## The estimated Vickers hardness of crystals that contain aluminium and the choice of a suitable crystal

Using PET-OMAD-S in UPET, the estimated Vickers hardness is calculated for one candidate after another, in order to find which of 8 crystals that contain aluminium reaches 6.5 GPa within 0.1 GPa. The values of formation energy from earlier calculations are collected in the following table.

| candidate | structure | formation energy (eV/atom) |
|---|---|---|
| GaAlSb2 | P3m1 | -0.12 |
| InAlSb2 | I-42d | -0.09 |
| Al4SbP3 | P-43m | -0.41 |
| Al6GaBN8 | P-42m | -1.25 |
| Al2GaP3 | P3m1 | -0.51 |
| GaAlAs2 | P3m1 | -0.36 |
| Al4Sb3As | P-43m | -0.18 |
| GaAlP2 | P3m1 | -0.48 |

The choice is guided by earlier results for crystals that contain aluminium: where the formation energy is higher, the estimated Vickers hardness mostly takes a smaller value. The search begins with Al6GaBN8. Its estimated Vickers hardness is calculated to be 18.7 GPa. As the value exceeds the target, the next candidate should have a higher formation energy. This is GaAlAs2, at -0.36 eV/atom, which gives 5.4 GPa. The last two results suggest, by a linear estimate, a formation energy of about -0.43 eV/atom. Al4SbP3 is closest among those left, at -0.41 eV/atom. It yields 5.5 GPa. The value is too low. Taking GaAlP2 next, whose formation energy is -0.48 eV/atom and thus lower, gives 6.4 GPa. This crystal therefore satisfies the condition, and the search ends after four runs.